Selecting from crystals that contain silicon by band gap

Which of 14 crystals that contain silicon has a band gap of 1.8 eV, to within 0.3 eV? We calculate the band gap with HSE06 in VASP 6.6.1, one candidate at a time. Earlier calculations have already provided the mean nearest-neighbour distance for all candidates. They are collected in the following table.

```
candidate,structure,mean nearest-neighbour distance (Å)
BaSiF6,R-3m,1.8357
SiO2,C2/m,1.7636
CoPtSi,half-Heusler,2.3572
LaYSi2O7,C2/m,1.7513
Si3Sn3N8,Pm,1.8081
SiSn3O8,P3,1.7907
SiGe2Sn,Pmm2,2.4923
SiO2,I4_1/amd,1.7546
SnSiO4,Pmma,1.7015
PtSi2,fluorite,2.4883
MgSiO3,R-3,1.8084
MgGa2SiAs4,Ama2,2.4007
CdSiSbAs,I2_12_12_1,2.5109
ZrSiSe4,I4_1/amd,2.3475
```

We let earlier results for crystals that contain silicon guide the choice. In those, a larger mean nearest-neighbour distance mostly came with a smaller band gap.

1. We begin with MgSiO3, for which the calculation gives 8.2 eV.
2. The value lies above the target. Moving to a larger mean nearest-neighbour distance, we calculate CoPtSi, whose mean nearest-neighbour distance is 2.3572 Å, and get 0.0 eV.
3. The result is below the target. We therefore try ZrSiSe4, with a smaller mean nearest-neighbour distance of 2.3475 Å, and obtain 1.6 eV.

This value is within the tolerance, so this crystal is the one we wanted.